Density of Al4CoNiPt2 (Amm2) as a function of biaxial strain in the (001) plane

This section records a search for the biaxial strain in the (001) plane at which the density of Al4CoNiPt2 (Amm2) equals 9.601 g/cm³ to within 0.030 g/cm³. All runs used PBEsol in the unnamed plane-wave code. My runs can be set up at 0, +1.5, +3 and +4.5 % and nowhere else.

My first run was at +4.5 %, and the result is 9.374 g/cm³.

So far the value is too low. Since stretching a crystal usually lowers its density, I moved to +3 %, which gives 9.533 g/cm³.

Not yet far enough, though in the right direction. At +1.5 % the result is 9.688 g/cm³.

I stopped without a setting that matches. The target, 9.601 g/cm³, falls between the results at +1.5 % and +3 %, which are adjacent, and neither is close enough. The nearest result belongs to +3 % and is 9.533 g/cm³. Joining the two results by a straight line, I estimate that 9.601 g/cm³ would be reached at about +2.3 %.